**Finding the pressure at which SnAs (rock salt) reaches a target density**

Here the pressure is varied until the density of SnAs (rock salt) comes to 7.27 g/cm³, allowing 0.02 g/cm³ either way. Each run is a PBEsol calculation in the unnamed plane-wave code. Runs can be set up at 0, 1.5, 3 and 4.5 GPa, but not at any setting other than these.

Starting at 0 GPa, the calculation gives 6.90 g/cm³.

So far the result is too low, and because pressure raises the density, the search moves to 3 GPa. That run gives 7.16 g/cm³.

A straight line through the last two runs reaches the target at about 4.3 GPa. The nearest available setting is 4.5 GPa, which gives 7.28 g/cm³.

This result is close enough to 7.27 g/cm³, and the search ends after three runs.